Using Quantum ESPRESSO 7.5 with PBEsol, we locate the pressure at which TaGaNi3Cu3 (Pmmm) reaches a volume per atom of 11.55 Å³ to within 0.03 Å³. The available settings are limited to 0, 4, 8 and 12 GPa.

We start at 0 GPa and obtain 12.00 Å³. So far the result is too high. From physics, pressure lowers the volume per atom. This points to 8 GPa, and the run gives 11.56 Å³. This satisfies the tolerance, and the search concludes.